### Tuning the density of ZrTiW2Si4 (Pm) by biaxial strain in the (001) plane

At which biaxial strain in the (001) plane does the density of ZrTiW2Si4 (Pm) reach 8.31 g/cm³, within 0.01 g/cm³? Calculations with PBE in GPAW answer this. The available settings are limited to -1.5, -0.75, 0, +0.75 and +1.5 %.

The run at 0 % comes first and gives 8.44 g/cm³. It is known that stretching a crystal usually lowers its density. The value so far being too high, +0.75 % was chosen next and gave 8.37 g/cm³.

A linear estimate from the last two results puts the target near +1.39 %. The closest setting is +1.5 %, which gives 8.31 g/cm³. The target of 8.31 g/cm³ is met within the tolerance, and the search is complete.